## Finding the biaxial strain in the (110) plane that gives CsCaCl3 (cubic perovskite) a desired maximum zone-centre phonon frequency without LO shift

We ask at which biaxial strain in the (110) plane the maximum zone-centre phonon frequency without LO shift of CsCaCl3 (cubic perovskite) reaches 314.73 cm⁻¹, within 3.00 cm⁻¹, and answer this with r2SCAN+rVV10 calculations in the unnamed code. Runs are available at -3, -1.5, 0, +1.5 and +3 % and at no other settings.

A first run at 0 % returns 283.40 cm⁻¹. This is too low. We needed a second point to see which direction helps and chose +1.5 %, which gives 280.29 cm⁻¹.

This was a step in the wrong direction. Going to the other side instead, at -1.5 %, gives 313.20 cm⁻¹. The result falls within the tolerance, so this setting is the one we keep.